For Si2GeO6 (C222), the biaxial strain in the (001) plane is varied until the volume per atom comes to 14.570 Å³ within 0.030 Å³, with each run calculated by PBEsol in GPAW. We can run the calculations at -2.4, -1.2, 0, +1.2 and +2.4 %, and at no other settings.

The first run, at 0 %, gives 14.864 Å³. At present the value is too high. Physics tells us that stretching a crystal usually gives it more volume, so -2.4 % comes next. Its result is 14.575 Å³. This lies within the tolerance, so the search ends here.